At which biaxial strain in the (0001) plane does the minimum direct gap of GaCuO2 (P6_3/mmc) reach 3.53 eV, within 0.01 eV? Calculations with HSE06+D3(BJ) in VASP 6.6.1 answer this. All crystal structures had been relaxed with PBE before these calculations. At settings other than -1.5, -1, -0.5 and 0 %, no runs can be done.

Starting at -1 % yields 3.58 eV. One point cannot show which way lowers the value, so a second run is made at -0.5 %: 3.55 eV.

Following a straight line through the last two runs leads to about -0.17 %. At 0 %, nearest to that, the result is 3.53 eV. That meets the target of 3.53 eV: 0 %, with 3.53 eV, after three runs.